**WSe2 (P6_3/mmc): density against pressure**

The task is to find the pressure for which the density of WSe2 (P6_3/mmc) equals 10.16 g/cm³, allowing 0.06 g/cm³. Runs are done with GFN1-xTB in tblite. Calculations are limited to the settings 0, 1.5, 3 and 6 GPa.

At 0 GPa the result is 10.03 g/cm³.
3 GPa next, because the value is too low and pressure raises the density. Result: 10.54 g/cm³.
Since 0 GPa and 3 GPa bracket the target, tried 1.5 GPa, which lies between them. It gives 10.31 g/cm³.
The target of 10.16 g/cm³ lies between the results of the neighbouring settings 0 GPa and 1.5 GPa. Both fall outside tolerance, so the search stops here. 0 GPa is the nearer, at 10.03 g/cm³. A straight line between them meets the target at roughly 0.7 GPa.